Search over pressure for AlFePtRh (Pmmm): the volume per atom should come to 13.977 Å³ within 0.020 Å³. Calculations: optB88-vdW, SIESTA. The available settings are 0, 1.5, 3 and 4.5 GPa, and no runs can be made at other values.

Run 1 at 0 GPa yields 14.202 Å³. The value so far is too high. Since pressure lowers the volume per atom, the next setting is 3 GPa, which gives 13.964 Å³. That is near enough to 13.977 Å³, so the search ends after two runs. Between the runs, an interpolation puts exactly 13.977 Å³ at about 2.84 GPa.